# The biaxial strain in the (001) plane needed for a given mean nearest-neighbour distance of TiTaGe2 (Pmm2)

For TiTaGe2 (Pmm2), the question is which biaxial strain in the (001) plane gives a mean nearest-neighbour distance of 2.740 Å, with a tolerance of 0.002 Å. The runs use PBEsol in VASP. Calculations are available only at 0, +1.2, +2.4 and +3.6 %.

The calculation at 0 %, the first in the series, gives 2.706 Å.

The value found up to this point is too low. Stretching a crystal usually moves its atoms apart, so the search moves to +1.2 %, where the result is 2.723 Å.

Drawing a straight line through the last two results puts the target near +2.4 %. The run is made at +2.4 %, the nearest available setting, and gives 2.741 Å.

Since the value is now within the tolerance, no further runs are needed. The search took three runs in all.